# Strain along [0001] under uniaxial stress as a control on the longitudinal speed of sound of BN (wurtzite)

Which strain along [0001] under uniaxial stress gives BN (wurtzite) a longitudinal speed of sound of 15.76 km/s, within 0.03 km/s? We answer this with PBEsol calculations in Quantum ESPRESSO. Runs are available at 0, +1.2, +2.4 and +3.6 % and at no other setting, so the answer must be one of these.

We start with +3.6 % and obtain 15.57 km/s.

Our first choice is the setting at one end of the range, and the result is too low. Only one side is left to search. We continue with +2.4 %, which gives 15.76 km/s.

With this value inside the tolerance, the search is complete after two runs.